Search among 11 crystals of space group P-3m1 for a shear modulus of 22 GPa, within 1 GPa. Method: PET-OMat-S+D3(BJ) in UPET 0.3.1, one candidate per run.

Volume per atom from earlier calculations, by candidate:

| candidate | volume per atom (Å³) |
|---|---|
| NiO2 | 9.99 |
| HfTiS4 | 19.95 |
| K3LiCr2O8 | 14.84 |
| La2O3 | 16.20 |
| Hf5Se2S8 | 22.04 |
| In2S3 | 22.29 |
| Mo2TeSe3 | 20.86 |
| K3Cr2CuO8 | 14.63 |
| GaInS2 | 23.88 |
| Sb2S3 | 24.13 |
| SnSeS | 24.08 |

The choice relies on earlier results for crystals of space group P-3m1: where the volume per atom is larger, the shear modulus is mostly lower.

Starting with Sb2S3, the calculation gives 17 GPa. Below target. Hf5Se2S8, whose volume per atom is smaller at 22.04 Å³, gives 28 GPa. By a linear estimate from the last two results, the target lies at about 23.18 Å³ in volume per atom. Next is GaInS2 (23.88 Å³): 19 GPa. The value is too low. In2S3, with a smaller volume per atom of 22.29 Å³, comes next and gives 22 GPa. This is the crystal that was sought. The search ends.